In this part I wanted to find out which of 14 films with (001) faces that contain carbon has a surface energy of 1.266 J/m², within 0.100 J/m². I calculated the surface energy for one candidate at a time with PBE in GPAW.

The table below lists the mean nearest-neighbour distance of each candidate, taken from earlier calculations.

| candidate | crystal structure | film | mean nearest-neighbour distance (Å) |
|---|---|---|---|
| Ta4C5(001) | I4/m | 6.6 Å | 2.13 |
| Ta2VC3(001) | Immm | 18.6 Å | 2.15 |
| TaC(001) | rock salt | 9.0 Å | 2.14 |
| Ti2C(001) | Fd-3m | 8.6 Å | 2.09 |
| Ta2NbC3(001) | I4/mmm | 6.7 Å | 2.17 |
| NbC(001) | rock salt | 4.5 Å | 2.13 |
| LaC2(001) | I4/mmm | 6.6 Å | 1.70 |
| TiTa2C3(001) | Immm | 4.7 Å | 2.17 |
| TaNb2C3(001) | Immm | 4.8 Å | 2.18 |
| MgC2(001) | I4/mmm | 11.3 Å | 1.57 |
| HfC(001) | rock salt | 4.7 Å | 2.22 |
| SiC(001) | rock salt | 8.1 Å | 2.03 |
| ZrTa2C3(001) | Immm | 4.8 Å | 2.22 |
| ZrC(001) | rock salt | 18.8 Å | 2.31 |

Among films with (001) faces that contain carbon, a larger mean nearest-neighbour distance mostly goes with a higher surface energy, according to earlier results. This helped me decide which candidate to try. For Ta2NbC3(001), the first candidate, I got a surface energy of 1.507 J/m². The value was too high. I therefore picked Ta4C5(001), with a smaller mean nearest-neighbour distance of 2.13 Å, and got 1.471 J/m². To bring the result down, I went to Ti2C(001), which has a smaller mean nearest-neighbour distance (2.09 Å). Its result was 1.918 J/m². The result for Ti2C(001) moved away from the target, against the rule of thumb, so the mean nearest-neighbour distance is clearly not all that matters. I continued the search anyway. Because the result was too high, I looked for a smaller mean nearest-neighbour distance and chose SiC(001) at 2.03 Å. I got 1.298 J/m². So this is the crystal I was searching for, and I stopped at this point.